The target is an elastic constant C12 of 152.79 GPa, within 5.00 GPa, among 11 crystals that contain copper. Calculations with MACE-MPA-0 in MACE were done for one candidate at a time. The following table shows the volume per atom of each candidate, which was obtained in earlier calculations.

```json
[
  {"candidate": "LaTi2CuO6", "structure": "P4/mmm", "volume per atom (Å³)": 11.91},
  {"candidate": "Co2Cu3AuSn6", "structure": "P312", "volume per atom (Å³)": 19.23},
  {"candidate": "TiAlCuRh", "structure": "P4mm", "volume per atom (Å³)": 14.04},
  {"candidate": "AlCu2Ru", "structure": "Heusler", "volume per atom (Å³)": 13.00},
  {"candidate": "Ga2Cu3Ag3", "structure": "P-6m2", "volume per atom (Å³)": 15.25},
  {"candidate": "Mg2GaCuTe4", "structure": "I-42m", "volume per atom (Å³)": 31.49},
  {"candidate": "Co2Cu", "structure": "P-6m2", "volume per atom (Å³)": 11.29},
  {"candidate": "In3Cu2Au4Pd3", "structure": "P3m1", "volume per atom (Å³)": 20.15},
  {"candidate": "Cu4SeS3", "structure": "P3m1", "volume per atom (Å³)": 18.76},
  {"candidate": "BaYCuRuO5", "structure": "P4mm", "volume per atom (Å³)": 13.40},
  {"candidate": "TaAl5CuW", "structure": "P4/mmm", "volume per atom (Å³)": 14.76}
]
```

In earlier results for crystals that contain copper, the volume per atom and the elastic constant C12 mostly move in opposite directions, with a larger volume per atom going with a lower elastic constant C12, and this guided the choice. First, LaTi2CuO6 was calculated, and the result is 119.46 GPa. Since the result is too low, I moved to Co2Cu, whose volume per atom is smaller at 11.29 Å³, and this gives 153.33 GPa. This is close enough to 152.79 GPa to meet the tolerance, so this crystal is the one that was wanted.